At what biaxial strain in the (0001) plane does GeBi2Sb2Te7 (P3m1) have a density of 6.991 g/cm³, to within 0.009 g/cm³? I find out with calculations in VASP, using rev-vdW-DF2. For this question I am restricted to runs at -1, 0, +1 and +2 %.

A first calculation at 0 % yields 6.935 g/cm³.

Because stretching a crystal usually lowers its density, a value that is too low tells me which side to search. I choose -1 % and obtain 6.996 g/cm³. With this value inside the tolerance, the search is complete after two runs.